Calculations with PET-MAD-S 1.6 in UPET 0.3.1 were used to find at which biaxial strain in the (001) plane the density of Si5GeSnC5 (Cm) came to 3.09 g/cm³, within 0.01 g/cm³. Only the settings -2, -1, 0, +1 and +2 % were open to calculation.

The first run, at 0 %, gave 3.14 g/cm³. It was known that stretching a crystal usually lowers its density. As the value was too high, +1 % was chosen next, and it gave 3.09 g/cm³. This lay within the tolerance, and no further settings were tried.